Target: minimum direct gap of GaP (zinc blende) at 2.27 eV ± 0.03 eV. Variable: biaxial strain in the (001) plane. Method HSE06@PBE, program GPAW. Structures relaxed beforehand with PBEsol. Runs are available only at -1.5, 0, +1.5 and +3 %.

Initial setting 0 %, result 2.80 eV. Above target, direction unknown from one point. Second run at -1.5 % gives 2.90 eV. The last step went the wrong way, so the next run is at +1.5 %. It gives 2.54 eV. From a linear fit to the last two runs, target near +3.8 %. Closest setting +3 % gives 2.28 eV. That meets the tolerance. No further runs needed.